Finding the biaxial strain in the (001) plane at which ZrSi2SnO8 (Immm) reached a chosen density

In this example we wanted to know at which biaxial strain in the (001) plane the density of ZrSi2SnO8 (Immm) reached 5.538 g/cm³, within 0.020 g/cm³. We answered this with CHGNet 0.3.0 calculations in the chgnet package. We could only run calculations at -4.5, -3, -1.5 and 0 %, so we limited the search to these settings.

The first run, at 0 %, gave 5.266 g/cm³.

At this point the value was too low. We knew that stretching a crystal usually lowers its density, so we chose -3 % as the next setting, on the side that this pointed to. It gave 5.544 g/cm³.

That result fell within the tolerance of the target, and we ended the search after two runs.